Runs in SIESTA with PBEsol are used to find the share of S replaced by Se at which the mean nearest-neighbour distance of Cd2TeS (P3m1) comes to 2.672 Å, to within 0.004 Å. Calculations are limited to 0, 25, 50, 75 and 100 %.

Starting at 50 %, the value comes out at 2.612 Å. The value is below the target. With only one run the direction is unclear, so 0 % is tried next, giving 2.584 Å. The last step went the wrong way. Next is 75 %, on the other side, which gives 2.634 Å. Closer, but not there yet. Going on to 100 % gives 2.670 Å. The result is within the tolerance. The search is complete after four runs.

For reference, the runs above in the order they were made.

| share replaced (%) | mean nearest-neighbour distance (Å) |
|---|---|
| 50 | 2.612 |
| 0 | 2.584 |
| 75 | 2.634 |
| 100 | 2.670 |